The task for YGa2InO6 (Cm) is to find the strain along [100] under uniaxial stress that brings its volume per atom to 12.646 Å³, within 0.010 Å³, using PBE calculations in VASP 6.6.1. Only -2.4, -1.2, 0, +1.2 and +2.4 % are available as settings for the runs.

At 0 %, the first calculation returns 12.781 Å³.

Result too high at this point. It is known that stretching a crystal usually gives it more volume. Following that, -1.2 % was tried and gave 12.714 Å³.

Drawing a straight line through the two latest results puts the target at about -2.4 %, so -2.4 % is used as the nearest available setting. Result: 12.644 Å³.

This meets the tolerance. Search finished.

Every run mentioned above appears in the table below, in run order.

```
strain (%)  volume per atom (Å³)
0                         12.781
-1.2                      12.714
-2.4                      12.644
```